Our aim is to find the strain along [001] under uniaxial stress at which Sc4InN5 (Immm) has a density of 5.198 g/cm³, within 0.006 g/cm³. To this end we carry out a series of PET-MAD-S 1.6 calculations in UPET. In answering this, we are restricted to the settings at which a run can be made, namely -1.2, 0, +1.2 and +2.4 %.

The first run, at +2.4 %, gives 5.163 g/cm³. To correct a value that is too low, we use the fact that stretching a crystal usually lowers its density. It points to +1.2 % as the next setting, for which we find 5.202 g/cm³. The result therefore lies close enough to the target of 5.198 g/cm³, and we stop after two runs.